Goal: a lattice parameter c of 5.201 Å for Ta3CN2 (Amm2), within 0.003 Å, by adjusting the share of Ta replaced by Bi. Calculations: PBEsol, CP2K. I have 0, 5.56, 8.33 and 16.67 % to choose from when setting up runs, and nothing in between.

Starting at 16.67 %, I get 5.367 Å. The next run uses 8.33 % and gives 5.212 Å. I chose it because the first run, made at the extreme setting, gave a result that was too high, so only settings on one side were left.

That step went the right way but not far enough, so I went further, to 5.56 %. It gives 5.195 Å. No available setting hits the target. The results for 5.56 % and 8.33 % bracket 5.201 Å, yet both miss the tolerance. I note 5.56 % as the closest, at 5.195 Å, and a linear interpolation puts the target at roughly 6.5 %.